**Search over the biaxial strain in the (001) plane for a target electron mean free path at 300 K in TaC (rock salt)**

The target is an electron mean free path at 300 K of 3.32 nm ± 0.05 nm for TaC (rock salt). The biaxial strain in the (001) plane is varied and each setting is evaluated with r2SCAN in the unnamed code. Calculations are available only at the following settings: -0.8, 0, +0.8 and +1.6 %.

The search starts at 0 %, giving 3.63 nm. Too high. To determine the trend, a second run is made at +0.8 %, yielding 3.32 nm. The target of 3.32 nm is thus reached within tolerance after two runs.